# Ge4TeSeS2 (Pm): the biaxial strain in the (001) plane required for a prescribed minimum direct gap

For Ge4TeSeS2 (Pm), we searched for the biaxial strain in the (001) plane yielding a minimum direct gap of 0.789 eV within 0.005 eV, with each run calculated at the rev-vdW-DF2 level in VASP. Runs can be carried out only at -1, 0, +1 and +2 %, with no intermediate settings.

The first run, at 0 %, gives 0.732 eV.

As the value falls short of the target and one run alone gives no indication of direction, we tried +2 % next and obtained 0.788 eV. This value is within the tolerance, so the search ends after two runs.